Which thickness of a film with (010) faces gives TaNb2N3 (Cm) a density of states near the Fermi level of 0.90 states/eV per atom, within 0.02 states/eV per atom? Runs with PBEsol in Quantum ESPRESSO settle it. Calculations are limited to the settings 4.4, 5.9, 7.3 and 8.8 Å.

The first run, at 8.8 Å, gives 0.52 states/eV per atom. With the starting setting at one end of the range giving too low a value, all remaining candidates lie on one side. Running 5.9 Å gives 0.61 states/eV per atom. The change helped but was not enough. At 4.4 Å, further along, the result is 0.90 states/eV per atom. That meets the target 0.90 states/eV per atom within the tolerance. Search complete after three runs.